At what thickness of a film with (0001) faces does the work function of Ag (hcp) come to 4.426 eV, within 0.002 eV? This is settled by calculations with PBE in GPAW. No settings other than 7.3, 9.7, 12.1 and 14.5 Å were accessible to the calculations.

The first run, at 14.5 Å, gives 4.422 eV. The value from the first run, made at an extreme setting, lies below the target. With the search thus confined to one side, 9.7 Å follows and gives 4.464 eV. Since the target falls between the results at 9.7 Å and 14.5 Å, the next run is at 12.1 Å, which gives 4.426 eV. This meets the target: at 12.1 Å the value is 4.426 eV, after three runs in all.